### Selecting from crystals of space group Amm2 that contain oxygen by minimum direct gap

Which of 12 crystals of space group Amm2 that contain oxygen has a minimum direct gap of 0.92 eV, within 0.10 eV? The minimum direct gap is calculated with LDA in SIESTA 5.4.2, one candidate at a time. These calculations use structures previously relaxed with PBEsol.

The candidates and their known mean atomic mass are as follows:

```json
[
  {"candidate": "ZrHf3O8", "mean atomic mass (u)": 62.89},
  {"candidate": "Li4TaAlO6", "mean atomic mass (u)": 27.64},
  {"candidate": "Sr2ZrSnO6", "mean atomic mass (u)": 48.12},
  {"candidate": "Sr2ZrTiO6", "mean atomic mass (u)": 41.03},
  {"candidate": "CaCdS2O8", "mean atomic mass (u)": 28.72},
  {"candidate": "Hf3SiO8", "mean atomic mass (u)": 57.63},
  {"candidate": "TaPb2PO6", "mean atomic mass (u)": 72.23},
  {"candidate": "Ba2HfTiO6", "mean atomic mass (u)": 59.70},
  {"candidate": "BaSrZr2O6", "mean atomic mass (u)": 50.34},
  {"candidate": "Sr2HfTiO6", "mean atomic mass (u)": 49.76},
  {"candidate": "Ba2TaBiO6", "mean atomic mass (u)": 76.06},
  {"candidate": "K2TaVO6", "mean atomic mass (u)": 40.61}
]
```

The choice is guided by earlier results for crystals of space group Amm2 that contain oxygen: where the mean atomic mass is higher, values of minimum direct gap are mostly lower.

1. First comes Sr2ZrTiO6, which gives 3.07 eV.
2. This is more than the target, which points toward a higher mean atomic mass. Ba2TaBiO6, with 76.06 u, gives 0.75 eV.
3. By a straight line through the last two points, the target lies at a mean atomic mass near 73.49 u. The closest candidate left, TaPb2PO6 at 72.23 u, yields 1.77 eV.

After three runs, the search ends without a match. The mean atomic mass sought lies between 72.23 u and 76.06 u, and none of the remaining candidates has a value there. The nearest was Ba2TaBiO6's, at 0.75 eV.